### Looking through crystals that contain lutetium for a suitable band gap

The task is to find which of 13 crystals that contain lutetium comes to a band gap of 2.15 eV, allowing 0.20 eV. The candidates are calculated with PBEsol in GPAW 26.7.0, one at a time.

The table below lists the formation energy of each candidate, taken from earlier calculations.

```
candidate,structure,formation energy (eV/atom)
LuTeF,R-3m,-2.413
LuPO4,P6_422,-2.964
LuNbS4,I4_1/a,-1.211
LuInCuAu,F-43m,-0.512
Lu2MgTa,Heusler,0.352
Lu2FeRuSi2,P-4m2,-0.732
Lu2Al8Co,P4/mmm,-0.459
Lu2ZnO4,I4/mmm,-2.595
LuScF6,P-3m1,-3.909
LuSF,R-3m,-2.920
LuPtSi,Pnma,-1.208
Lu2VPO8,I-4m2,-3.005
Lu4Ag2AuIr,R-3m,-0.625
```

Among crystals that contain lutetium, the band gap has mostly been found to decrease as the formation energy becomes higher in earlier results, so this helped decide which candidate to try next.

For the first candidate, LuPO4, the calculated band gap is 5.36 eV. The result lies above the target, so LuPtSi is tried next, as its formation energy is higher (-1.208 eV/atom). It gives 0.00 eV. A straight line through the two latest results points to a formation energy near -1.912 eV/atom. The remaining candidate closest to this is LuTeF (-2.413 eV/atom). The calculation yields 0.24 eV. Since the result is below the target, a crystal with a lower formation energy is chosen next. This is LuSF, whose formation energy is -2.920 eV/atom, and it gives 2.16 eV. With this value inside the tolerance, this crystal is the one that was looked for.